At which strain along [111] under uniaxial stress does the density of Ge (diamond) reach 5.054 g/cm³, within 0.005 g/cm³? This section answers the question with PBE calculations in GPAW 26.7.0. Calculations are available only at -1.6, -0.8, 0, +0.8 and +1.6 %.

The search starts at 0 %, where the result is 5.026 g/cm³. So far the value is too low. It is known that stretching a crystal usually lowers its density. The next run accordingly used −1.6 % and obtained 5.079 g/cm³.

A straight line through the last two runs reaches the target at about −0.85 %. The nearest available setting is −0.8 %, which gives 5.053 g/cm³. The value falls within the tolerance, which ends the search after three runs.

The table below lists all runs described above in the order in which they were carried out.

| strain (%) | density (g/cm³) |
|---|---|
| 0 | 5.026 |
| −1.6 | 5.079 |
| −0.8 | 5.053 |